Which of 13 crystals of three elements has a Debye temperature of 487.6 K, within 10.0 K? The Debye temperature is calculated with MACE-MPA-0 in MACE 0.3.16, one candidate at a time.

The following table lists the volume per atom of the candidates. All values come from earlier calculations.

| candidate | volume per atom (Å³) |
|---|---|
| Sr3SiS (Imma) | 34.4 |
| Si3C2O10 (C2) | 15.6 |
| FeCo3Pt4 (P-4m2) | 13.7 |
| SiCO4 (F-43m) | 13.5 |
| YNbO4 (P2_1) | 12.5 |
| SiSn3C4 (P-43m) | 14.8 |
| Mn6AuIr (P-6m2) | 12.8 |
| MgTa2O6 (C2/m) | 12.8 |
| MgGa2O4 (spinel) | 10.8 |
| In8AsP7 (R3) | 24.8 |
| LaNO4 (I4_1/amd) | 12.7 |
| Ni3SnBi (P-6m2) | 16.8 |
| MgCr2Se4 (spinel) | 22.4 |

Among crystals of three elements, earlier results link a larger volume per atom to a lower Debye temperature in most cases. This guides the search.

1. We start with In8AsP7. The calculated Debye temperature is 257.7 K.
2. Too low. The next candidate should have a smaller volume per atom. SiSn3C4, at 14.8 Å³, gives 445.3 K.
3. By a straight line through the last two results, the target needs a volume per atom of about 12.5 Å³. We pick YNbO4, whose volume per atom of 12.5 Å³ is closest. It gives 488.0 K.

The crystal matches the target within the tolerance. The search ends.